### Share of Hf replaced by Ti required for a target density in HfO2 (P4_2/nmc)

Calculations with PBEsol in Quantum ESPRESSO 7.5 determine the share of Hf replaced by Ti at which HfO2 (P4_2/nmc) has a density of 6.16 g/cm³, to within 0.30 g/cm³. The available settings are limited to 0, 25, 50, 75 and 100 %.

First run, at 25 %: 9.16 g/cm³.

The value is too high, and one run does not show the direction. A second run at 50 % gives 7.65 g/cm³.

The last two runs, joined by a straight line, put the target near 75 %. The run at 75 %, the closest setting available, gives 6.20 g/cm³.

The result lies within tolerance. Total: three runs.